## Screening crystals of space group P3m1 for a given density

We search 10 crystals of space group P3m1 for a density of 10.2 g/cm³, within 0.3 g/cm³, calculating one candidate at a time with PET-OMat-S in UPET.

The candidates and their known mean atomic masses are as follows.

| candidate | mean atomic mass (u) |
|---|---|
| FeNiPt2 | 126 |
| AlBP2 | 25 |
| Zn6SeS5 | 53 |
| TiAl3Cu | 38 |
| Mn2TeSe | 79 |
| Y3AlN4 | 44 |
| FeCoPd | 74 |
| TiMoSiC3 | 35 |
| TiTaCo9W | 79 |
| In2Co2Au | 109 |

Earlier results for crystals of space group P3m1 show that those with a higher mean atomic mass mostly have a higher density. This guides the choice among the candidates. The first candidate is Mn2TeSe, with a density of 4.5 g/cm³. The last value is too low. A higher mean atomic mass points to FeNiPt2, at 126 u, which gives 15.2 g/cm³. The last two results, joined by a straight line, reach the target at a mean atomic mass of about 104 u. Next comes In2Co2Au, the closest left at 109 u, which gives 10.4 g/cm³. This result lies within the tolerance, which identifies the crystal being searched for.